Which of 10 crystals that contain titanium has an effective electron mass of 0.96 mₑ, to within 0.04 mₑ? We calculate the effective electron mass for one candidate at a time, using PBE in CP2K 2026.2. The band gap of every candidate is already known from earlier calculations, and the values are collected in the following table.

| candidate | band gap (eV) |
|---|---|
| Ti3Sn3N8 (P-6) | 1.4 |
| KLaHfTiO6 (F-43m) | 2.2 |
| Ti2GeO6 (C2) | 3.6 |
| BaZr2TiPb2O9 (P3m1) | 2.6 |
| ZrTi3O8 (Pm) | 2.8 |
| Ba3ZrTi2O9 (Amm2) | 2.3 |
| Ca2TiSnO6 (Amm2) | 2.3 |
| HfTi2SiO8 (Pmmm) | 1.2 |
| SrTi2SnO6 (Amm2) | 2.0 |
| BaSrTi2O6 (Pm) | 2.2 |

Among crystals that contain titanium, earlier results show that a larger band gap mostly goes with a larger effective electron mass. This trend helps us decide which candidate to try next. Beginning with BaSrTi2O6, we find 0.78 mₑ. We are below the target and therefore move to a larger band gap. For BaZr2TiPb2O9, at 2.6 eV, we find 0.98 mₑ. This crystal is therefore the one we were looking for.